Finding the biaxial strain in the (100) plane that gives SiGe4 (C2/m) a target density

I searched for the biaxial strain in the (100) plane that gives SiGe4 (C2/m) a density of 4.35 g/cm³, accepting a deviation of 0.01 g/cm³. All runs used GFN1-xTB with tblite 0.8.0. Calculations can only be run at the following settings: -1.6, -0.8, 0, +0.8 and +1.6 %.

At -0.8 %, the calculation gives 4.48 g/cm³. At this point the result is too high. It is known that stretching a crystal usually lowers its density, so the search moves to 0 %. This gives 4.44 g/cm³. A straight line through the last two runs reaches the target at about +1.80 %. The nearest available setting is +1.6 %, which gave 4.35 g/cm³. This agrees with 4.35 g/cm³ within the tolerance, so no further runs are needed.